### Searching among crystals that contain silicon for a prescribed minimum direct gap

The question is which of 11 crystals that contain silicon has a minimum direct gap of 2.058 eV, to within 0.200 eV. The minimum direct gap is calculated for one candidate at a time with GPAW at the HSE06@PBE level. The crystal structures had previously been relaxed with PBE.

The table below gives the mean atomic mass of each candidate, which is known in advance.

```
candidate          mean atomic mass (u)
Si3Ge (R3)                           39
SiGe2Sn3C6 (Cm)                      50
Si3Ge4Sn (P-4m2)                     62
HfSi2PbO8 (I-4m2)                    47
HfSi3O8 (P2/m)                       33
HfSi4GeN8 (Pm)                       34
Si2GeSnO8 (R3m)                      31
SiGeSnO6 (P2)                        35
SnSiO4 (P-3m1)                       35
Cs2Li2SiO4 (P-1)                     41
MgSiO3 (R3c)                         20
```

The choice is guided by earlier results for crystals that contain silicon, in which the minimum direct gap is mostly smaller where the mean atomic mass is higher.

The calculation for HfSi4GeN8, the first candidate, yields 4.202 eV. The value lies above the target, and Si3Ge4Sn, whose mean atomic mass of 62 u is higher, is tried next. The result is 0.898 eV. The two most recent results, taken as lying on a straight line, indicate a mean atomic mass of approximately 52 u. SiGe2Sn3C6, with 50 u, is closest to this and yields 2.413 eV. The search therefore closes here. For the wanted crystal, the evidence gathered thus far and the guiding rule indicate a mean atomic mass somewhere between 50 u and 62 u, and no remaining candidate has one in that interval. The nearest value obtained was 2.413 eV, for SiGe2Sn3C6.